### Solution: choosing the strain along [1-100] under uniaxial stress that gives WMoTeSe3 (P3m1) its wanted volume per atom

Question: which strain along [1-100] under uniaxial stress gives WMoTeSe3 (P3m1) a volume per atom of 20.41 Å³, within 0.03 Å³? It is answered by runs with PBE+D3(BJ) in VASP. Runs can be done only at -4.5, -3, -1.5 and 0 %.

The first run, at 0 %, gives 20.82 Å³.

Here the value is too high. It is known that stretching a crystal usually gives it more volume, so -1.5 % is chosen next. The run gives 20.62 Å³.

From the last two runs, a linear estimate gives about -3.1 %. Of the settings available, -3 % is nearest: 20.42 Å³.

Here the result meets the target of 20.41 Å³ within the tolerance, and the search is finished.